Goal: a minimum direct gap of 2.986 eV (tolerance 0.010 eV) for AlBN2 (Cm), by adjusting the strain along [010] under uniaxial stress. Method: PBEsol in VASP 6.6.1. In this setup, runs are possible only at 0, +1.5, +3 and +4.5 %.

I began with a run at 0 %, which gave 2.861 eV. Because the first result was too low at the extreme setting, only one side of the range is left to search. I took +3 % next and obtained 2.980 eV. The result lies within the tolerance of the target, so no further runs are needed.